## Worked exercise: finding the thickness of a film with (11-20) faces that gives ZrWC2 (P-6m2) a chosen work function

We want the thickness of a film with (11-20) faces at which ZrWC2 (P-6m2) has a work function of 3.415 eV. A deviation of up to 0.010 eV is acceptable. The calculations use PBEsol in the unnamed plane-wave code. Runs are possible only at the settings 4.6, 6.1, 7.6 and 9.1 Å.

The first run is at 6.1 Å. It gives 3.504 eV.

That is too high. A single point does not show the trend. A run at 7.6 Å gives 3.447 eV.

We keep going in the same direction, to 9.1 Å. The value there is 3.415 eV.

The value matches the target within the tolerance. The search is complete after three runs.

The table below lists all runs described above. They appear in the order in which they were made.

| thickness (Å) | work function (eV) |
|---|---|
| 6.1 | 3.504 |
| 7.6 | 3.447 |
| 9.1 | 3.415 |